Searching among crystals of space group Pm-3m for a chosen elastic constant C44

The question here is which of 12 crystals of space group Pm-3m has an elastic constant C44 of 17 GPa, to within 4 GPa. I calculated the elastic constant C44 of the candidates one after another with PET-OMat-S, using UPET 0.3.1.

Earlier calculations provide the formation energy for each of the candidates. These values are collected in the table below.

| candidate | formation energy (eV/atom) |
|---|---|
| Ti3GaN4 | -1.245 |
| La3AlGe | -0.106 |
| Al8Pt3Ru5 | -0.869 |
| Hf3TiN4 | -1.791 |
| TiTa3B4 | -0.625 |
| Sc3BBi | -0.556 |
| Mn4N | -0.234 |
| Ti4CN3 | -1.576 |
| HfCo3C | -0.264 |
| Ge4SeS3 | -0.192 |
| Sc3AlC | -0.616 |
| GaCd3N | 0.454 |

Among crystals of space group Pm-3m, a higher formation energy has in earlier calculations mostly gone together with a lower elastic constant C44, and I relied on this to choose the next candidate.

The search opened with Hf3TiN4, which yielded 115 GPa.

Since the result is above the target, the next candidate was Sc3BBi, with a higher formation energy of -0.556 eV/atom. This gave 53 GPa.

A straight line through the last two results puts the target at a formation energy of about 0.161 eV/atom. Of the remaining candidates, La3AlGe comes closest, at -0.106 eV/atom, and it gave 14 GPa.

The crystal thus meets the criterion, and the search was complete after three runs.